Candidates: 10 hydrogen interstitials in crystals that contain antimony. Target defect formation energy 1.216 eV ± 0.070 eV. One calculation per candidate, PET-MAD-S 1.6, UPET 0.3.1.

Maximum shift of a host atom for each candidate, from earlier calculations:

\begin{tabular}{lrrr}
\hline
candidate & crystal structure & defect & max. shift of a host atom (Å) \\
\hline
Zr6ZnSb2 & P-62m & H interstitial, cell of 28 atoms & 0.1 \\
Ga3Sb2As & P3m1 & H interstitial, cell of 25 atoms & 0.4 \\
AlInSbAs & R3m & H interstitial, cell of 29 atoms & 0.3 \\
SrCd2Sb2 & P-3m1 & H interstitial, cell of 46 atoms & 0.4 \\
PtSb & NiAs type & H interstitial, cell of 33 atoms & 0.2 \\
Ti6GaBSb & P-6 & H interstitial, cell of 28 atoms & 0.1 \\
GaIn4Sb3P2 & R3m & H interstitial, cell of 31 atoms & 0.5 \\
In4Sb3As & P-43m & H interstitial, cell of 33 atoms & 0.6 \\
MgAgSb & I-4m2 & H interstitial, +1.2\% biaxial strain in the (001) plane, cell of 25 atoms & 0.4 \\
InSb & zinc blende & H interstitial, cell of 33 atoms & 0.5 \\
\hline
\end{tabular}

Guide for the search: in earlier results for hydrogen interstitials in crystals that contain antimony, defect formation energy mostly rises with maximum shift of a host atom, a larger maximum shift of a host atom going with a higher defect formation energy.

Start with the H interstitial in PtSb: 1.079 eV.

This is too low, so the next candidate has a larger maximum shift of a host atom: the H interstitial in AlInSbAs, with 0.3 Å. It gives 0.561 eV.

The H interstitial in AlInSbAs moved the result away from the target, against the rule of thumb. Maximum shift of a host atom does not decide alone. Search continues. To bring the result up, the H interstitial in GaIn4Sb3P2 is calculated next, with a larger maximum shift of a host atom of 0.5 Å. It gives 1.220 eV.

That meets the target of 1.216 eV, so this crystal is the one looked for. Stopped after three runs.